## Matching a target effective hole mass among crystals that contain lithium

To find which of 12 crystals that contain lithium came to an effective hole mass of 0.549 mₑ, within 0.060 mₑ, candidates were calculated singly in ABINIT 10.8.3 with PBE. The band gap of each candidate, known from earlier calculations, was as follows.

| candidate | structure | band gap (eV) |
|---|---|---|
| LiYTeO | P3m1 | 0.3 |
| LiTaO3 | R-3 | 4.5 |
| Li3NbS4 | P-43m | 2.8 |
| Li2O | antifluorite | 5.0 |
| Li6AsP | P-6m2 | 0.6 |
| Na3Li3As2 | P3m1 | 0.6 |
| NaLiS2 | P6_3/mmc | 0.9 |
| Li2TaNbO6 | R-3 | 2.8 |
| Li2Te | antifluorite | 2.5 |
| Li3PSe2S2 | Fmm2 | 1.8 |
| Li2YScS4 | C2/m | 1.7 |
| LiNb2HO6 | R3 | 3.1 |

The search was guided by a trend seen earlier for crystals that contain lithium: where the band gap was larger, the effective hole mass was mostly larger as well.

1. The first candidate was LiTaO3, whose effective hole mass came out as 1.836 mₑ.
2. A candidate with a smaller band gap was needed because the result was too high. Li2YScS4, with 1.7 eV, gave 0.741 mₑ.
3. The straight line through the last two points reached the target at a band gap near 1.2 eV. The next candidate was therefore NaLiS2, whose band gap is 0.9 eV. It gave 0.757 mₑ.
4. NaLiS2 went against the expected trend, moving away from the target, which showed that more than the band gap mattered. A candidate with a smaller band gap was needed because the result was too high. Li6AsP, with 0.6 eV, gave 0.524 mₑ.

As this crystal met the target of 0.549 mₑ, it was taken as the result of the search.